I searched for the share of Cs replaced by Rb that gives CsCl (rock salt) a volume per atom of 38.33 Å³, accepting a deviation of 0.30 Å³. All runs used PBEsol with VASP. Runs are possible at 0, 25, 50, 75 and 100 % and at no other settings.

At 25 %, the calculation gives 39.80 Å³. Because the result is too high and the trend is not yet known, I ran a second calculation at 0 %. The result was 41.07 Å³. Linearly, the target would be reached at about 54 %. The nearest setting available is 50 %, and it yields 38.36 Å³. This meets the target within the tolerance. The search is complete after three runs.